Reaching a set band gap in CaMgF4 (P4/mmm) by adjusting the biaxial strain in the (100) plane

At which biaxial strain in the (100) plane does the band gap of CaMgF4 (P4/mmm) come to 6.001 eV, within 0.010 eV? Calculations with PBE in GPAW answer this. No values are stored for settings other than -2, -1, 0, +1 and +2 %.

A first calculation at -1 % yields 6.249 eV.

One run cannot show the direction, and this one came out too high. The next run, at 0 %, gives 6.164 eV.

A straight line through the last two runs reaches the target at about +1.9 %. The nearest available setting is +2 %, which gives 5.998 eV.

Since this lies within the tolerance of the target, no further runs are needed.